Using r2SCAN+D3(BJ)-ATM in the unnamed plane-wave code, we calculate the minimum direct gap of 12 films with (001) faces one by one until one reaches 1.283 eV within 0.200 eV. Each candidate already has a calculated mean nearest-neighbour distance, shown in the table.

```
candidate	crystal structure	film	mean nearest-neighbour distance (Å)
Zr5Si5Se4O16(001)	–	13 Å, Se at the surface	1.810
TaAlO4(001)	C2/m	18.4 Å	1.859
ThGeO4(001)	I4_1/a	11.5 Å	1.862
SiGeN2O(001)	P2_1	19.2 Å	1.690
ScVO4(001)	I4_1/a	5.3 Å	1.771
ZrSiO4(001)	–	13 Å, O at the surface	1.728
YSc2N3(001)	Cmcm	9.3 Å	2.198
NbGaO4(001)	P2/c	4.9 Å	1.855
LaScO3(001)	Pnma	11.3 Å	2.123
Li2TiF6(001)	P4_2/mnm	13.6 Å	1.885
CaSO4(001)	Cmcm	10.5 Å	1.616
ScN(001)	rock salt	20.3 Å	2.216
```

The choice follows a trend in earlier results for films with (001) faces: a larger mean nearest-neighbour distance usually comes with a smaller minimum direct gap.

For Li2TiF6(001), the first candidate, we obtain a minimum direct gap of 5.168 eV. Too high. The next candidate, ScN(001), has a larger mean nearest-neighbour distance (2.216 Å) and yields 0.289 eV. From a linear estimate, the target lies at a mean nearest-neighbour distance of about 2.149 Å. Among the candidates left, LaScO3(001) is closest with 2.123 Å, giving 4.139 eV. A linear estimate from the last two results suggests a mean nearest-neighbour distance of about 2.192 Å. Among those left, YSc2N3(001) is closest with 2.198 Å. Its result is 0.614 eV. The search rule, applied to the results so far, puts the mean nearest-neighbour distance of the wanted crystal between 2.123 Å and 2.198 Å. No remaining candidate has a mean nearest-neighbour distance in that window, so the screening stops here. The nearest value comes from YSc2N3(001), with 0.614 eV.